## Finding a crystal with a given maximum zone-centre phonon frequency without LO shift among crystals that contain niobium

Which of 11 crystals that contain niobium has a maximum zone-centre phonon frequency without LO shift of 310.8 cm⁻¹, within 20.0 cm⁻¹? To find out, we calculate the maximum zone-centre phonon frequency without LO shift with r2SCAN in VASP for one candidate after another.

Before the search, we already know the mean atomic mass of each candidate, as listed below.

| candidate | structure | mean atomic mass (u) |
|---|---|---|
| TiNbCN | P4/mmm | 41.70 |
| NbAlO4 | I-4m2 | 30.65 |
| TiNbRu2 | P4/mmm | 85.73 |
| NbAlRu2 | Heusler | 80.51 |
| ScNbO4 | P2/c | 33.64 |
| NbRhGe | half-Heusler | 89.48 |
| NbC | WC type | 52.46 |
| KNbO3 | R3m | 36.00 |
| NbP | I4_1md | 61.94 |
| TaNb2VN4 | Pmm2 | 59.22 |
| TaNbC2 | P-6m2 | 74.47 |

Earlier results for crystals that contain niobium show that those with a higher mean atomic mass mostly have a lower maximum zone-centre phonon frequency without LO shift. This guides the choice of the next candidate.

For the first candidate, TaNbC2, the maximum zone-centre phonon frequency without LO shift comes out as 734.3 cm⁻¹.

Since the result exceeds the target, the next choice is NbRhGe, whose mean atomic mass of 89.48 u is higher. It yields 243.8 cm⁻¹.

From a linear estimate based on the last two results, the target should lie at a mean atomic mass of roughly 87.43 u. We take TiNbRu2, whose mean atomic mass of 85.73 u is nearest, and get 304.0 cm⁻¹.

This is the crystal we were looking for, and the search ends here.